Search across crystals of two elements for a given density

Which of the 11 crystals of two elements has a density of 2.9 g/cm³, to within 0.3 g/cm³? The density is calculated for one candidate at a time with PW91 in VASP 6.6.1.

For all candidates, the mean atomic mass is available in advance:

\begin{tabular}{lrr}
\hline
candidate & structure & mean atomic mass (u) \\
\hline
Y2C & R-3m & 63.27 \\
GaN & zinc blende & 41.87 \\
CdS & zinc blende & 72.23 \\
SiGe & R-3m & 50.36 \\
HfO2 & Pca2\_1 & 70.16 \\
Cu2Pt & antifluorite & 107.39 \\
AuSn & NiAs type & 157.84 \\
CaF2 & fluorite & 26.02 \\
AlP & zinc blende & 28.98 \\
SrCl2 & fluorite & 52.84 \\
Ta3W & P4/mmm & 181.67 \\
\hline
\end{tabular}

Among crystals of two elements, a higher mean atomic mass has mostly gone with a higher density in earlier results. The search uses this to decide which candidate to try. First, HfO2 is calculated, giving 10.4 g/cm³. As the value exceeds the target, a crystal with a lower mean atomic mass is chosen next. This is CaF2, at 26.02 u, and the result is 3.1 g/cm³. This crystal meets the target of 2.9 g/cm³, which concludes the search after two runs.